We want the share of Zn replaced by Cd at which Zn2SeS (Pmn2_1) has a density of 4.79 g/cm³. A deviation of up to 0.02 g/cm³ is acceptable. The calculations use PET-OMat-S in UPET. Only the settings 0, 25, 50, 75 and 100 % are open to us.

The starting point is 0 %. There the value is 4.59 g/cm³. The first run used an extreme setting. Its value is too low. Only settings on one side remain. The next run uses 25 %. It gives 4.72 g/cm³. A linear estimate from the last two runs points to about 38 %. The closest setting we can use is 50 %. The result there is 4.84 g/cm³. The target, 4.79 g/cm³, falls between the results for 25 % and 50 %. These two settings are neighbours. Neither run comes within the tolerance. 50 % is closest, with 4.84 g/cm³. Linear interpolation puts the target at about 40 %.